For Sr2SnO4 (I4/mmm) we ask which biaxial strain in the (001) plane gives a volume per atom of 15.24 Å³ within 0.03 Å³. The answer comes from a series of PBE calculations carried out in VASP. The available settings are -1.5, -0.75, 0, +0.75 and +1.5 %, and no others can be used for a run.

We begin with 0 %, which gives 15.38 Å³. At this point the value is too high. Recall that stretching a crystal usually gives it more volume. Following this, we move to -0.75 %, which gives 15.23 Å³. That is within the tolerance, and the search ends here.